**Finding the pressure at which Sn2Se3S (P-3m1) reaches a target lattice parameter a**

For Sn2Se3S (P-3m1), the aim is to find the pressure at which the lattice parameter a comes to 3.7696 Å, within 0.0010 Å, using r2SCAN+D3(BJ) calculations in VASP 6.6.1. Within this work, runs are possible at 0, 0.5, 1 and 1.5 GPa and at no other settings.

The first run, at 0 GPa, gives 3.7846 Å. It is known that pressure usually shortens the lattice parameters. With the present value too high, the next run therefore uses 0.5 GPa, which yields 3.7769 Å. A straight line through the last two runs reaches the target at about 0.97 GPa. The nearest available setting is 1 GPa, and it gives 3.7696 Å. This is within the tolerance, so the search ends here.